**Search among crystals of space group P4/mmm for a given formation energy**

One candidate at a time, the formation energy of 13 crystals of space group P4/mmm is calculated with r2SCAN in VASP 6.6.1 until one lies within 0.100 eV/atom of -3.397 eV/atom. Listed below is the mean nearest-neighbour distance of every candidate, as obtained in earlier calculations.

| candidate | mean nearest-neighbour distance (Å) |
|---|---|
| ZnSnSeS | 2.757 |
| LiCdH2 | 2.094 |
| Mg2ZnCdO4 | 2.201 |
| NaAgCl2 | 2.773 |
| RbKH2 | 2.921 |
| YAl2InAs4 | 2.741 |
| Sr2ZrNbO6 | 2.202 |
| Y2ScAlO6 | 2.032 |
| NaLaNb2O6 | 2.159 |
| TiPbTeO2 | 2.361 |
| GeSnSe2 | 2.914 |
| MgZrAl2O6 | 1.950 |
| CsLaNb2O7 | 2.113 |

For crystals of space group P4/mmm, earlier results point to a link: a larger mean nearest-neighbour distance usually comes with a higher formation energy. The search uses this as a guide. The first candidate is NaLaNb2O6, with a formation energy of -2.995 eV/atom. The value lies above the target, so the search turns to a smaller mean nearest-neighbour distance and takes Y2ScAlO6, at 2.032 Å. This gives -3.450 eV/atom. The target of -3.397 eV/atom is met by Y2ScAlO6, at -3.450 eV/atom, after two runs.